At which share of W replaced by Mo does the in-plane Young's modulus of WTeS (single layer) reach 75.7 N/m, within 0.9 N/m? This section answers the question with Stillinger-Weber calculations in LAMMPS. The set of allowed settings is limited to 0, 33.3, 66.7 and 100 %.

A first calculation at 33.3 % yields 86.8 N/m. We are above the target, but one run cannot tell us the direction. A second run at 100 % gives 75.2 N/m. With this result close enough to 75.7 N/m, the search ends after two runs.